**Finding a crystal with the required minimum direct gap among crystals that contain selenium**

Problem: which of the 11 crystals that contain selenium has a minimum direct gap of 3.81 eV, to within 0.10 eV? The minimum direct gap is calculated with GLLB-SC in GPAW, one candidate at a time. All structures were first relaxed using PBEsol.

The table gives the known mean atomic mass of each candidate.

| candidate | mean atomic mass (u) |
|---|---|
| Zn3HgSe2S2 (Amm2) | 77.3 |
| Zn2Cd2Te2SeS (Amm2) | 90.2 |
| Cd3Te2Se (P3m1) | 111.9 |
| PdPtSe4 (P2_1/c) | 102.9 |
| MgZn2SeS2 (Imm2) | 49.7 |
| ZnCd2Se3 (P3m1) | 87.9 |
| SnPb4Se4S (C2/m) | 129.5 |
| Zn4SeS3 (Pm) | 54.6 |
| Cd2TeSe (Pmc2_1) | 107.8 |
| Mg6TeSeS4 (R3) | 40.1 |
| BeCdTeSe (P3m1) | 82.0 |

Earlier results for crystals that contain selenium show that those with a higher mean atomic mass mostly have a smaller minimum direct gap. This guides the choice.

The calculation for Cd2TeSe, taken first, gives 1.33 eV.

The value is too low. Moving to a lower mean atomic mass, Zn4SeS3 (54.6 u) gives 3.21 eV.

Too low. We therefore take Mg6TeSeS4, whose mean atomic mass is lower (40.1 u), and obtain 5.14 eV.

From the last two results, a straight line places the target at about 50.1 u in mean atomic mass. We take MgZn2SeS2 (49.7 u) and obtain 3.77 eV.

This crystal therefore meets the requirement, which ends the search.